# Finding the pressure that gives NiSi3P4 (I-42m) a chosen maximum zone-centre phonon frequency without LO shift

The aim is to find the pressure at which NiSi3P4 (I-42m) has a maximum zone-centre phonon frequency without LO shift of 519.98 cm⁻¹, within 2.00 cm⁻¹. Each run is a PBE calculation in GPAW 26.7.0. Runs can only be done at 0, 2, 4 and 6 GPa.

Starting at 0 GPa, the calculation gives 488.45 cm⁻¹. An end setting was tried first, and the value it gave lies below the target. The remaining candidates are therefore all on one side. 2 GPa is next and yields 499.45 cm⁻¹. By a linear estimate from the last two runs, the target lies at about 5.7 GPa. The next run uses the nearest setting, 6 GPa, and gives 519.42 cm⁻¹. This is within the tolerance. The search is complete.